**Finding the strain along [111] under uniaxial stress that gives InTe (rock salt) the wanted Fermi velocity**

For InTe (rock salt) we search for the strain along [111] under uniaxial stress that gives a Fermi velocity of 9.851 ×10⁵ m/s within 0.002 ×10⁵ m/s. Each run is an AM05 calculation in SIESTA. The setup allows runs at -2.4, -1.2, 0, +1.2 and +2.4 % and at nothing in between.

At 0 % the result is 9.789 ×10⁵ m/s.

We are below the target and do not yet know which way to move. So the next run is at -1.2 %, which gives 9.845 ×10⁵ m/s.

The last step went the right way but not far enough, so we go further, to -2.4 %. It gives 9.851 ×10⁵ m/s.

That is close enough to 9.851 ×10⁵ m/s to count, so the search ends after three runs.